## A target formation energy among crystals that contain magnesium

Using MACE-MPA-0 in MACE, we go through 9 crystals that contain magnesium one at a time, looking for a formation energy of -1.73 eV/atom within 0.08 eV/atom.

Here is the volume per atom for each candidate, taken from earlier calculations.

```
candidate	volume per atom (Å³)
LiMg2In2Ir3 (P-4m2)	16.421
MgZn5S6 (R3)	20.726
BaSrCaMgSi2O8 (P3m1)	13.208
Ba2Ca2MgPd3O8 (P4/mmm)	16.321
Mg3Cd2Se2S3 (R3m)	26.030
Sr3MgPtO6 (R-3c)	13.960
MgCuO2 (Cmme)	9.806
Mg2Zn2CdSe5 (R3m)	26.379
MgSnAs2 (R3m)	28.689
```

Earlier results give a guide for crystals that contain magnesium: when the volume per atom is larger, the formation energy is mostly higher as well.

Starting with MgSnAs2, we get -0.27 eV/atom. The value is too high. Going to a smaller volume per atom, the next candidate is LiMg2In2Ir3 at 16.421 Å³, giving -0.31 eV/atom. Since the result is above the target, we pick MgCuO2, with a smaller volume per atom of 9.806 Å³. Result: -1.74 eV/atom. This crystal meets the target, and we stop after three runs.